Calculations with PET-OMAD-S+D3(BJ) in UPET were used to find the pressure at which the density of GeC (wurtzite) came to 6.15 g/cm³, to within 0.01 g/cm³. Runs were available for 0, 1.5, 3 and 4.5 GPa, and only for these.

The first run, at 1.5 GPa, gave 6.07 g/cm³.

It is known that pressure raises the density. With the value too low, 4.5 GPa was chosen next and gave 6.16 g/cm³.

This lay close enough to 6.15 g/cm³, and the search was ended after two runs.

An interpolation between the runs placed exactly 6.15 g/cm³ near 4.17 GPa.